Finding a target Young's modulus among crystals of space group P3m1 that contain carbon

We look for a Young's modulus of 132.1 GPa, within 10.0 GPa, among 13 crystals of space group P3m1 that contain carbon. Each candidate is calculated separately. The method is PET-OMat-S, the program UPET 0.3.1. Below is the formation energy of each candidate, as found in earlier calculations.

| candidate | formation energy (eV/atom) |
|---|---|
| TiTaVC3 | −0.6757 |
| TaNbC | −0.5715 |
| Ti3Al2Mo3C4 | −0.5084 |
| Si3Ge5Pb3C | 0.4346 |
| Ta3Ga2Mo3C4 | −0.3930 |
| HfCrC | −0.2941 |
| ZrAl2W3C2 | −0.2077 |
| HfSnC2 | 0.1830 |
| HfAl2W3C2 | −0.2191 |
| Si2Ge3C | 0.3361 |
| TiAl2W3C2 | −0.2571 |
| V4WCN4 | −0.8879 |
| Ti2Si3C5 | −0.1660 |

For crystals of space group P3m1 that contain carbon, earlier results link formation energy and Young's modulus. Where the formation energy is higher, the Young's modulus is mostly lower. This helps us pick candidates.

1. We start with TaNbC. The result is 262.0 GPa.
2. This lies above the target. So we move to a higher formation energy. Ti2Si3C5 has −0.1660 eV/atom and gives 232.3 GPa.
3. This is too high. So we pick a crystal with a higher formation energy: HfSnC2, with 0.1830 eV/atom. It gives 151.5 GPa.
4. Linear estimate puts the formation energy at about 0.2668 eV/atom, so Si2Ge3C (0.3361 eV/atom) is next. It gives 129.2 GPa.

This crystal meets the target of 132.1 GPa. The search ends after four runs.